For Ga2AsP (P3m1), the aim is to locate the strain along [0001] under uniaxial stress at which the band gap equals 0.712 eV within 0.009 eV. The runs below were done with LDA in VASP. Calculations for this entry are available only at -0.8, 0, +0.8 and +1.6 %.

The first run, at 0 %, gives 0.651 eV. That falls short of the target, but one run alone does not reveal the direction to take. A second run at -0.8 % yields 0.587 eV. Taking a straight line through the previous two runs, the target falls at about +0.76 %, and the closest setting that can be used, +0.8 %, produces 0.711 eV. This meets the target of 0.712 eV within the tolerance, and the search is complete.

The table that follows lists each of these runs in turn, in the order they were made.

\begin{tabular}{lr}
\hline
strain (\%) & band gap (eV) \\
\hline
0 & 0.651 \\
-0.8 & 0.587 \\
0.8 & 0.711 \\
\hline
\end{tabular}